We want to find the strain along [010] under uniaxial stress at which the volume per atom of Si2GeO6 (C222) reaches 15.02 Å³, within 0.01 Å³. To answer this, we run rigid-ion Morse calculations in LAMMPS. The settings open to us are limited to 0, +1, +2 and +3 %, so only these can be considered.

At 0 %, the first calculation yields 14.89 Å³. The result is too low. Physics helps with the next choice here: stretching a crystal usually gives it more volume. Following this, we move to +2 %, which gives 14.98 Å³.

By a linear estimate through the last two runs, the target lies near +2.9 %. The run at +3 %, the nearest available setting, gives 15.02 Å³. With this, the target of 15.02 Å³ is met within the tolerance, and we stop.